Question: at which pressure does the lattice parameter c of AlAuTeSe (P4mm) reach 11.1573 Å, within 0.0200 Å? The answer is obtained from PBEsol calculations in GPAW. Calculations are available only at 0, 2, 4 and 8 GPa.

Run 1: 4 GPa, result 11.0617 Å.

It is known that pressure usually shortens the lattice parameters. As the value so far is too low, the search continued with 0 GPa. The result was 11.2559 Å.

A straight line through the last two results puts the target near 2.0 GPa. At 2 GPa, the nearest setting available, the value is 11.1517 Å.

This meets the target within the tolerance. No further runs were made.